## Density as a selection criterion for crystals of the Cu3Au type that contain sulfur

Which of 10 crystals of the Cu3Au type that contain sulfur has a density of 6.9 g/cm³, within 0.1 g/cm³? The density is calculated for one candidate at a time with PBE in the unnamed plane-wave code.

Each candidate's mean atomic mass, known beforehand, is given in the table below.

```
candidate  mean atomic mass (u)
Zr3S                       76.4
Cd3S                       92.3
SbS3                       54.5
Si3S                       29.1
BeS3                       26.3
Sn3S                       97.0
Ge3S                       62.5
Sb3S                       99.3
CdS3                       52.1
ZnS3                       40.4
```

Among crystals of the Cu3Au type that contain sulfur, a higher mean atomic mass has mostly gone with a higher density in earlier results, and the choice is guided by this.

The first candidate is SbS3, with a density of 4.8 g/cm³. The result falls short of the target. The next candidate is therefore Cd3S, whose mean atomic mass is higher at 92.3 u, and it yields 6.9 g/cm³. With the target of 6.9 g/cm³ met within the tolerance, the search ends here, after two runs, with this crystal.